The task was to set the biaxial strain in its plane so that TiMnCl6 (single layer) had a mean nearest-neighbour distance of 2.3567 Å, within 0.0007 Å. Calculations with PBEsol in VASP answered it. Runs were possible only at -2.4, -1.2, 0, +1.2 and +2.4 %.

The first run was at 0 %. It gave 2.3587 Å.

Stretching a crystal usually moves its atoms apart. The value so far was too high, so this fixed the side to search. We ran −1.2 % and obtained 2.3554 Å. The search ended without a match. −1.2 % and 0 % sat next to each other, and the target of 2.3567 Å lay between their results. Both missed the tolerance. −1.2 % was closer and gave 2.3554 Å. Straight-line interpolation placed the target near −0.7 %.